The goal was to identify which of 10 crystals that contain antimony has a minimum direct gap of 0.849 eV to within 0.090 eV. For this purpose, the minimum direct gap was calculated with B3LYP in VASP 6.6.1, one candidate after another. All calculations were performed on structures that had previously been relaxed with PBEsol. For all candidates, the mean atomic mass is available in advance and is summarized below.

```
candidate	structure	mean atomic mass (u)
GaSb	zinc blende	95.74
In2SbAs	P-4m2	106.58
Cs2NaSbCl6	Fm-3m	62.33
TiCoSb	half-Heusler	76.19
Al3InSb4	R3m	85.35
Al3Ga2InSb6	Cm	88.81
TaNb3Sb2As2	Cm	106.63
Ga2SbAs	P-4m2	84.03
AlGaIn2Sb4	Pmm2	101.67
KIn3Sb2Te2	P-4m2	110.28
```

The choice of candidates was guided by earlier results for crystals that contain antimony, in which a higher mean atomic mass mostly goes together with a smaller minimum direct gap. For the first candidate, Al3Ga2InSb6, we obtain a minimum direct gap of 1.400 eV. The value exceeds the target, and we therefore selected AlGaIn2Sb4, whose mean atomic mass of 101.67 u is higher. Its calculation gives 1.118 eV. This is above the target, so we turned to a crystal with a higher mean atomic mass, namely In2SbAs (106.58 u), which gives 0.445 eV. With the aim of reaching 0.849 eV, the search was guided by a rule that, together with the values computed so far, narrows the mean atomic mass of the wanted crystal to between 101.67 u and 106.58 u. Since no candidate left untried has a mean atomic mass in this window, the search stops at this point. In three runs, the nearest value was 1.118 eV, found for AlGaIn2Sb4.